## Screening crystals that contain carbon for a target longitudinal speed of sound

Sought is the one among 12 crystals that contain carbon whose longitudinal speed of sound equals 8.22 km/s within 0.10 km/s. Each candidate is calculated in turn with PET-MAD-S 1.6 using UPET. Listed below is the mean nearest-neighbour distance for each candidate, as found in earlier calculations.

| candidate | structure | mean nearest-neighbour distance (Å) |
|---|---|---|
| NbSiC2 | R3m | 1.96 |
| Nb4CN3 | Pmn2_1 | 2.20 |
| Ta8C5 | R-3m | 2.18 |
| TaNbWC3 | I4mm | 2.18 |
| TaNbCN | Imm2 | 2.24 |
| TaWSiC | P3m1 | 2.31 |
| Hf3TiAl2C2 | P3m1 | 2.39 |
| TaMo2CN2 | P-6m2 | 2.20 |
| Ta2GeC | R-3m | 2.33 |
| ZrNbC2 | P4/mmm | 2.29 |
| V4C | Pm-3m | 2.14 |
| Si4SnC5 | R3m | 1.90 |

In earlier results for crystals that contain carbon, those with a larger mean nearest-neighbour distance were mostly the ones with a lower longitudinal speed of sound. This is used to pick the next candidate.

First comes TaNbWC3, whose longitudinal speed of sound comes out as 5.98 km/s. With the value below the target, NbSiC2 is tried next for its smaller mean nearest-neighbour distance of 1.96 Å. The result is 8.17 km/s. That is close enough to 8.22 km/s, so the search stops after two runs.